### ZnCd5SeS5 (P2): strain along [001] under uniaxial stress required for a given uniaxial stress

We seek the strain along [001] under uniaxial stress that brings the uniaxial stress of ZnCd5SeS5 (P2) to 1.2 GPa, within 0.1 GPa, using PBEsol calculations in VASP 6.6.1. Given: calculations can be carried out at -3, -1.5, +1.5 and +3 % and at no intermediate or further setting.

The first run is at +1.5 % and gives 0.6 GPa. The value so far is too low. Since more stretching needs more tensile stress, the next setting is +3 %, on the side this indicates. It gives 1.2 GPa. That meets the target of 1.2 GPa within the tolerance, so no further run is needed.